The task was to find the biaxial strain in the (100) plane at which the volume per atom of La2HSe2I (Pmm2) reached 26.0 Å³, within 0.1 Å³. This was determined with PBEsol calculations in Quantum ESPRESSO 7.5. The calculations could be set up at -1, 0, +1 and +2 % and at no other settings.

The search started at 0 %, which gave 26.4 Å³. It was known that stretching a crystal usually gives it more volume. As the current value was too high, the search moved to -1 %, which gave 26.0 Å³. The tolerance was met, and the search ended here.